Here we look for a strain along [11-20] under uniaxial stress that brings the band gap of Si3N4 (P31c) to 7.526 eV. The tolerance is 0.006 eV. The runs use GLLB-SC in GPAW. The structures used here come from an earlier relaxation with PBEsol. Keep the available settings in mind. They are -1.5, -1, -0.5 and 0 %, and nothing in between.

At -1 %, the first run gives 7.563 eV.

Too high. We do not yet know which way the setting should move. A second run at -0.5 % gives 7.526 eV. That falls within the tolerance. We are done after two runs.